For LaGaO3 (Imma), the strain along [001] under uniaxial stress was sought at which the uniaxial stress equalled -1.99 GPa to within 0.40 GPa. The uniaxial stress was calculated with PBE using VASP. The calculations were restricted to -1.5, -0.75, +0.75 and +1.5 %, and no other settings were available.

The initial setting was -1.5 %, for which -3.63 GPa was obtained. The current value was too low, and because more stretching needs more tensile stress, the search turned to the side this implied. At +0.75 % the result was 1.80 GPa. A linear estimate from the last two runs placed the target near -0.82 %. The run was made at the closest available setting, -0.75 %, and gave -1.81 GPa. This met the target of -1.99 GPa within the tolerance, and no further runs were made.